We want the share of Se replaced by S that brings the volume per atom of Cd4TeSe3 (Pmm2) to 27.64 Å³, to within 0.10 Å³. Calculations with r2SCAN in VASP are used to find it. The workflow can run calculations only at 0, 33.3, 66.7 and 100 %.

We start at 0 % and obtain 30.39 Å³. With the first result too high and the first setting already at the edge of the range, there is only one direction left to search. Running 33.3 % next gives 29.45 Å³. The linear estimate from the last two runs is about 97 %, so the next run is at 100 %, the nearest available setting. It gives 27.63 Å³. That is close enough to 27.64 Å³ to fall within the tolerance, and the search stops after three runs.